## Choosing among films that contain aluminium by ionisation energy

The task is to find, among 12 films that contain aluminium, one with an ionisation energy of 5.8 eV within 0.1 eV. Candidates are calculated one after another using PBEsol in VASP.

The table below lists the band gap of every candidate, taken from earlier calculations.

| candidate | crystal structure | film | band gap (eV) |
|---|---|---|---|
| Al2GaAsP2(010) | – | 12 Å, As at the surface | 1.00 |
| SrAl2InSb(11-20) | P3m1 | 4.5 Å | 0.54 |
| Al4Sb3As(010) | Cm | 10.7 Å | 0.46 |
| GaAl3N4(11-20) | P3m1 | 7.8 Å | 2.38 |
| AlGaO3(100) | C2/m | 5.8 Å | 3.10 |
| AlAuO2(11-20) | R-3m | 7.2 Å | 0.67 |
| AlAgO2(11-20) | P6_3/mmc | 5.8 Å | 1.56 |
| AlWN2(11-20) | P3m1 | 5.9 Å | 0.33 |
| Al3InBi3As(010) | Cm | 4.4 Å | 1.23 |
| AlGa4InAs2P4(010) | Cm | 17.8 Å | 0.73 |
| La2AlGaO6(100) | I4/m | 5.4 Å | 3.31 |
| Sc2AlN3(001) | Immm | 13.7 Å | 0.57 |

Previous work on films that contain aluminium shows that a larger band gap mostly comes with a higher ionisation energy, which gives us a sensible order in which to try the candidates.

First, AlAuO2(11-20) is calculated, giving an ionisation energy of 4.6 eV.

This is too low, so the next candidate should have a larger band gap: AlAgO2(11-20), with 1.56 eV. It gives 5.4 eV.

Since the value is too low, we try GaAl3N4(11-20), whose band gap is larger at 2.38 eV. The result is 5.7 eV.

The target of 5.8 eV is met within the tolerance, so this is the crystal we wanted.